The question is at which pressure the density of Cu3Pt (Cu3Au type) reaches 13.156 g/cm³, within 0.010 g/cm³. Calculations with PBEsol in VASP answer it. Calculations are available only at 0, 1.5, 3 and 4.5 GPa, so the answer must be chosen from these settings.

In the first run, at 0 GPa, the value obtained is 12.965 g/cm³.

It is known that pressure raises the density. The present value is too low, so the search moves to 3 GPa and obtains 13.154 g/cm³. The result is within the tolerance, which ends the search after two runs.